Mean nearest-neighbour distance of AlIn3O6 (R3) as a function of biaxial strain in the (10-10) plane

The biaxial strain in the (10-10) plane at which the mean nearest-neighbour distance of AlIn3O6 (R3) comes to 1.9954 Å, within 0.0020 Å, is sought. Calculations were performed with PBE in VASP 6.6.1. No settings other than -3, -2, -1 and 0 % were considered in the calculations.

A first run is made at −3 %. It gives 1.9855 Å.

The next run used −2 %, which gave 1.9953 Å. This setting was chosen on the side indicated by physics, since stretching a crystal usually moves its atoms apart and the preceding value was too low. This value lies within the tolerance, so the search was concluded after two runs.